This experiment searches 14 crystals that contain titanium for a bulk modulus of 149 GPa, with a tolerance of 8 GPa. The bulk modulus of each candidate is obtained separately with PET-MAD-S 1.6 in UPET.

Earlier calculations give the following values of mean nearest-neighbour distance for the candidates.

| candidate | structure | mean nearest-neighbour distance (Å) |
|---|---|---|
| Y2TiAlN4 | P-42m | 2.036 |
| Zr2HfTi2NbN6 | Amm2 | 2.163 |
| HfTiPt2S8 | C2/m | 2.427 |
| TiIrSi2 | P2_1/m | 2.427 |
| HfTiVN3 | P3m1 | 2.132 |
| Cs2TiWCl6 | P-3m1 | 2.700 |
| TiNbCN | Cm | 2.149 |
| Ti2V2Si3Ge | Pmm2 | 2.491 |
| TiC | zinc blende | 2.042 |
| TiPt3Si3Ge | Pm | 2.473 |
| Ti5SiN8 | R-3m | 1.948 |
| ZrTiSiGe | P2_1/m | 2.575 |
| Hf2Ti6CN3 | C2/m | 2.120 |
| HfTi4CN4 | R3m | 2.145 |

The choice is guided by earlier results for crystals that contain titanium: in most of them, a larger mean nearest-neighbour distance is accompanied by a lower bulk modulus.

The search starts with Ti5SiN8, which gives 235 GPa. Above target. Next: Zr2HfTi2NbN6, larger mean nearest-neighbour distance (2.163 Å). Result: 224 GPa. This is too high, so a crystal with a larger mean nearest-neighbour distance is taken next: TiIrSi2, with 2.427 Å. It gives 171 GPa. Estimate (straight line through the last two results): mean nearest-neighbour distance about 2.537 Å. Nearest remaining: ZrTiSiGe (2.575 Å). Result: 126 GPa. On a linear estimate the target corresponds to a mean nearest-neighbour distance of about 2.499 Å. Among those left, Ti2V2Si3Ge lies closest with 2.491 Å. Its result is 130 GPa. This is too low, so a crystal with a smaller mean nearest-neighbour distance is taken next: TiPt3Si3Ge, with 2.473 Å. It gives 146 GPa. This is the crystal that was sought, and the search ends.